The question here: at what thickness of a film with (11-20) faces does the density of states near the Fermi level of HfTaNbC3 (P3m1) reach 0.343 states/eV per atom, within 0.006 states/eV per atom? We answer it with PBEsol calculations in VASP. Calculations can be done at 4.8, 6.4, 8 and 9.5 Å and at no other settings.

The first run, at 8 Å, gives 0.359 states/eV per atom.
The value is too high, and one run alone does not show the direction, so we add a run at 6.4 Å. Result: 0.409 states/eV per atom.
The last step went the wrong way, and a run at 9.5 Å, on the other side, gives 0.343 states/eV per atom.
This lands close enough to 0.343 states/eV per atom, and we stop.